## Selecting from crystals of space group C2 by volume per atom

The target is a volume per atom of 25.541 Å³, with a tolerance of 0.500 Å³. We compute candidates from 12 crystals of space group C2 one after the other, using PET-OMAD-S+D3(BJ) in UPET 0.3.1. Each candidate comes with a known mean atomic mass, as listed here:

| candidate | mean atomic mass (u) |
|---|---|
| AlGaInSbAs2 | 81 |
| Mg2Cd2Te3Se | 92 |
| GaB5Sb3N3 | 44 |
| SiSnPb2Cl12 | 62 |
| Al2In2S5O | 46 |
| Ga2In4Sb3As3 | 99 |
| Ga2Cu2SeS3 | 55 |
| Si2GeS6 | 36 |
| Sc2Au2Se3O3 | 77 |
| Al2Cu2SeS3 | 45 |
| In2Cu2SeS3 | 66 |
| Al3InSb2As2 | 74 |

Earlier results for crystals of space group C2 show that those with a higher mean atomic mass mostly have a larger volume per atom. This guides the choice of the next candidate. For In2Cu2SeS3, the first candidate, we obtain a volume per atom of 20.866 Å³. To raise the result, we pick AlGaInSbAs2, whose mean atomic mass is higher at 81 u. The calculation gives 25.594 Å³. With 25.594 Å³, AlGaInSbAs2 reaches the target of 25.541 Å³. We stop after two runs.